The aim is to find the biaxial strain in the (0001) plane at which Al5GaAs3P3 (P3m1) has a minimum direct gap of 3.022 eV within 0.030 eV, using PBE0@PBE calculations in GPAW 26.7.0. Before the property calculations, each structure was relaxed with r2SCAN. Runs are available only at -2, -1, 0, +1 and +2 %.

At -2 %, the starting point, the result is 3.281 eV. The first result, obtained at the outermost setting, exceeds the target. All remaining settings therefore lie in one direction, and the next run, with -1 %, gives 3.159 eV. From the last two runs, a straight line places the target at roughly +0.1 %, so the nearest available setting, 0 %, is run next and gives 3.027 eV. The search is complete after three runs, since this value is within the tolerance.